Search for the biaxial strain in the (0001) plane that gives CuSe (P6_3/mmc) a target volume per atom

At which biaxial strain in the (0001) plane does CuSe (P6_3/mmc) have a volume per atom of 21.035 Å³? A deviation of up to 0.030 Å³ is accepted. The search uses MACE-MPA-0 calculations run in MACE 0.3.16. The set of accessible settings is limited to -0.75, 0, +0.75 and +1.5 %.

At 0 %, the first run gives 20.583 Å³. Status: the value is too low. Known relation: stretching a crystal usually gives it more volume. Next setting: +1.5 %. Result: 21.040 Å³. This matches the target of 21.035 Å³ closely enough. The search ends.